Among 14 films with (11-20) faces that contain antimony, the one with an ionisation energy of 4.754 eV, within 0.040 eV, is sought. Candidates are calculated one after another with PBEsol, using VASP. The band gap of each candidate, known from earlier calculations, is listed in the following table.

```json
[
  {"candidate": "Al5Sb3P2(11-20)", "crystal structure": "–", "film": "11 Å, P at the surface", "band gap (eV)": 1.29},
  {"candidate": "Ca2SbBr(11-20)", "crystal structure": "P-6m2", "film": "10.6 Å", "band gap (eV)": 1.19},
  {"candidate": "Li2TaSbO6(11-20)", "crystal structure": "R-3", "film": "7.8 Å", "band gap (eV)": 2.10},
  {"candidate": "Al4SbP3(11-20)", "crystal structure": "R3m", "film": "8.0 Å", "band gap (eV)": 0.79},
  {"candidate": "Ga2InSb3(11-20)", "crystal structure": "P3m1", "film": "4.4 Å", "band gap (eV)": 0.98},
  {"candidate": "AlBSbN(11-20)", "crystal structure": "R3m", "film": "6.8 Å", "band gap (eV)": 0.32},
  {"candidate": "B10Sb2P3N5(11-20)", "crystal structure": "–", "film": "7 Å, Sb at the surface", "band gap (eV)": 0.35},
  {"candidate": "NaSbTeSe(11-20)", "crystal structure": "R3m", "film": "4.2 Å", "band gap (eV)": 1.56},
  {"candidate": "Al2GaSb3(11-20)", "crystal structure": "–", "film": "9 Å, Sb at the surface", "band gap (eV)": 0.61},
  {"candidate": "Y2CoAgSb2(11-20)", "crystal structure": "R3m", "film": "4.6 Å", "band gap (eV)": 0.16},
  {"candidate": "AlInSbAs(11-20)", "crystal structure": "R3m", "film": "4.3 Å", "band gap (eV)": 1.51},
  {"candidate": "SrZn2Sb2(11-20)", "crystal structure": "P-3m1", "film": "4.5 Å", "band gap (eV)": 1.20},
  {"candidate": "In4BiSbP2(11-20)", "crystal structure": "–", "film": "9 Å, Bi at the surface", "band gap (eV)": 0.87},
  {"candidate": "In3SbAsP(11-20)", "crystal structure": "P3m1", "film": "8.7 Å", "band gap (eV)": 0.88}
]
```

Among films with (11-20) faces that contain antimony, earlier calculations indicate that those with a larger band gap generally also have a higher ionisation energy, and the selection was made on this basis.

Starting with Ga2InSb3(11-20), the calculated value is 4.839 eV. The result lies above the target, so In3SbAsP(11-20), whose band gap is smaller at 0.88 eV, is calculated next. It yields 4.864 eV. In3SbAsP(11-20) does not follow the rule of thumb, as its result lies further from the target. Factors other than the band gap thus contribute. The search proceeds. Since the result is too high, Al4SbP3(11-20) is chosen next for its smaller band gap of 0.79 eV. Its calculated value is 5.204 eV. For Al4SbP3(11-20), the value departs from the target against the expected trend. This shows that other factors besides the band gap play a part. The search continues. To lower the result, a candidate with a smaller band gap is selected: Al2GaSb3(11-20) (0.61 eV), giving 4.772 eV. As the result lies within the tolerance, the search ended with this crystal.